# Matching a set lattice parameter a for InS (Pnnm) by varying the share of In replaced by Pb

This entry records a search for the share of In replaced by Pb that brings the lattice parameter a of InS (Pnnm) to 4.05 Å, with a tolerance of 0.02 Å. Each run uses r2SCAN+rVV10 in the unnamed code. Calculations are available only at 0, 6.25, 12.5 and 25 %.

At 12.5 %, the first calculation gives 4.13 Å.
This is too high, and a single run does not show which way to move, so a second run is made at 0 %. It gives 4.47 Å.
Reversing direction, the next run at 25 % gives 4.06 Å.
This lies within the tolerance, so the search ends here.

For reference, the runs are summarised here in the sequence in which they were made.

```
share replaced (%)  a (Å)
12.5                 4.13
0                    4.47
25                   4.06
```